Task: among 13 crystals that contain zinc, locate one whose band gap lies within 0.1 eV of 1.2 eV. Each candidate gets its own optB88-vdW calculation in CP2K 2026.2. We take structures that were relaxed beforehand with r2SCAN, not with the method of these calculations. We already have the mean atomic mass of each candidate, listed here:

```
candidate            mean atomic mass (u)
Mg3ZnTe2Se2 (Cmmm)                     69
Mg4Zn3O7 (R-3m)                        29
Mg3ZnTeSe3 (Imma)                      63
Zn2CdTe3 (P3m1)                       104
Mg3ZnTe4 (Cmmm)                        81
HfZnCu2Se4 (I-42m)                     86
Mg6ZnCdS8 (P-1)                        36
MgZn2HgS4 (Pm)                         60
Ba2ZnN2 (I4/mmm)                       74
NbZn2 (cubic Laves)                    75
CdZnS2 (P3m1)                          60
ZnCuAgPt (Pmm2)                       108
ZnCdSe2 (Pmn2_1)                       84
```

Earlier results for crystals that contain zinc show that those with a higher mean atomic mass mostly have a smaller band gap. This guides the choice of candidates.

The calculation for Ba2ZnN2, our first pick, gives 0.5 eV. Below target, so a lower mean atomic mass is next: MgZn2HgS4 (60 u) gives 1.1 eV. This crystal fits 1.2 eV, so the search closes after two runs.